**Finding the strain along [001] under uniaxial stress at which Bi2SeO2 (I4/mmm) has a given mean nearest-neighbour distance**

Exercise: at which strain along [001] under uniaxial stress does the mean nearest-neighbour distance of Bi2SeO2 (I4/mmm) reach 2.5180 Å, within 0.0004 Å? We answer this with calculations using MACE-MPA-0+D3(BJ) in MACE. A calculation is possible at 0, +1.5, +3 and +4.5 %, but at no other setting.

The first setting is 0 %. The value there is 2.5155 Å.

We have a value that is too low. It is known that stretching a crystal usually moves its atoms apart. This points to +3 % as the next setting. That run gives 2.5209 Å.

Draw a straight line through the last two results. It meets the target near +1.4 %. We run at +1.5 %, the closest setting. The result is 2.5181 Å.

That is within the tolerance, and no further run is needed.